The formation energy of crystals that contain barium: finding a suitable crystal

The problem is to find which of 13 crystals that contain barium has a formation energy of −3.10 eV/atom, within 0.08 eV/atom. The formation energy is calculated with PBE in VASP, for one candidate at a time.

We begin from the values of mean nearest-neighbour distance found in earlier calculations, which are given for each candidate in the table.

```
candidate     structure  mean nearest-neighbour distance (Å)
BaTiAl2O6           R-3                                 1.99
BaSr2MgGe2O8      P-3m1                                 1.95
Ba3CaSb2O        P4/mmm                                 2.83
BaSrZrPbO6         Pmmm                                 2.28
Ba4Zn2Bi3Sb          Cm                                 3.08
BaZnSbF          P4/nmm                                 2.73
BaSc2Si2O8        P-3c1                                 1.78
Ba3Hf2SnO9       P4/mmm                                 2.27
BaHfS3             P4mm                                 2.70
BaZr3O6          P4/mmm                                 2.23
BaSrTi2O6            Pm                                 2.06
Ba2CoNiO5        P4/mmm                                 2.09
BaSrZr2O6          Amm2                                 2.24
```

Since earlier results for crystals that contain barium show that a larger mean nearest-neighbour distance mostly accompanies a higher formation energy, we let the mean nearest-neighbour distance guide the choice.

1. For Ba4Zn2Bi3Sb, the first candidate, the formation energy is found to be −0.78 eV/atom.
2. Since the value is too high, the next candidate should have a smaller mean nearest-neighbour distance. We choose BaSr2MgGe2O8 (1.95 Å), which gives −2.47 eV/atom.
3. This is too high, so a crystal with a smaller mean nearest-neighbour distance is taken next: BaSc2Si2O8, with a mean nearest-neighbour distance of 1.78 Å. It gives −3.13 eV/atom.

The result matches the target of −3.10 eV/atom within the tolerance, so this is the crystal we were looking for.